# Identifying a crystal of suitable volume per atom among crystals of space group P4/mmm that contain oxygen

Among 12 crystals of space group P4/mmm that contain oxygen, the aim is to find one whose volume per atom equals 12.2 Å³ to within 0.2 Å³. Candidates are calculated one after another with PBEsol in VASP 6.6.1.

Each candidate's mean atomic mass is known in advance and appears in the following table.

<table>
<tr><th>candidate</th><th>mean atomic mass (u)</th></tr>
<tr><td>BaHfGa2O6</td><td>55</td></tr>
<tr><td>Ti2SnPb3O9</td><td>65</td></tr>
<tr><td>TiCdTeO2</td><td>64</td></tr>
<tr><td>YBi2ClO4</td><td>76</td></tr>
<tr><td>Ba3HfSn2O9</td><td>65</td></tr>
<tr><td>Ba4Zr2HfSnO12</td><td>61</td></tr>
<tr><td>La2NbZnO6</td><td>53</td></tr>
<tr><td>Sr2HfTiO6</td><td>50</td></tr>
<tr><td>Ba2SrHf3O9</td><td>69</td></tr>
<tr><td>SrHf3O6</td><td>72</td></tr>
<tr><td>LaAl2FeO6</td><td>34</td></tr>
<tr><td>SrCaCu2O4</td><td>40</td></tr>
</table>

For crystals of space group P4/mmm that contain oxygen, earlier results indicate that the mean atomic mass and the volume per atom mostly rise together: a higher mean atomic mass tends to accompany a larger volume per atom. The choice of candidates follows this.

1. The first candidate is SrHf3O6, with a volume per atom of 13.4 Å³.
2. The result lies above the target. The search therefore moves to TiCdTeO2, whose mean atomic mass is lower at 64 u, and obtains 17.3 Å³.
3. The result for TiCdTeO2 moved away from the target, against the rule of thumb, so the mean atomic mass does not account for everything. The search continues. To bring the value down, the next candidate is LaAl2FeO6, with a lower mean atomic mass of 34 u. Its result is 10.1 Å³.
4. A straight line through the last two results places the target at a mean atomic mass of about 43 u. Of the remaining candidates, SrCaCu2O4 comes closest with 40 u, and it gives 12.3 Å³.

The crystal therefore meets the requirement, and no further candidate is examined.